For ZrHfTi2O8 (Cmm2), the share of O replaced by P giving a gap between filled and empty levels of 0.0 eV within 0.1 eV is located with PBEsol calculations in VASP. Runs exist for 0, 3.12, 6.25 and 12.5 % and for no other setting.

The first run, at 3.12 %, gives 0.6 eV. The result is above the target. To find the direction, a second run is made at 6.25 %, which gives 0.4 eV.

From a straight line through the last two results, the target lies at about 12.5 %. We run at 12.5 %, the nearest setting available, and obtain 0.0 eV. This meets the target within tolerance, which ends the search.

The table below gives every run in chronological order.

```
share replaced (%)  gap between filled and empty levels (eV)
3.12                                                     0.6
6.25                                                     0.4
12.5                                                     0.0
```